**Finding the biaxial strain in its plane at which HfSe2 (single layer) reaches a chosen mean nearest-neighbour distance**

Calculations with PET-OMAD-S in UPET are used to find out which biaxial strain in its plane brings the mean nearest-neighbour distance of HfSe2 (single layer) to 2.668 Å, to within 0.001 Å. Only a fixed set of settings is available for the runs, namely -1, -0.5, 0, +0.5 and +1 %.

A first run is made at 0 %, and it gives 2.673 Å. The current result is too high. From physics it is known that stretching a crystal usually moves its atoms apart. Following this, the next run used −1 % and gave 2.664 Å. A straight line through the last two runs reaches the target at about −0.56 %. The nearest setting available is −0.5 %, which gives 2.668 Å. The result is within the tolerance, so the search is complete after three runs.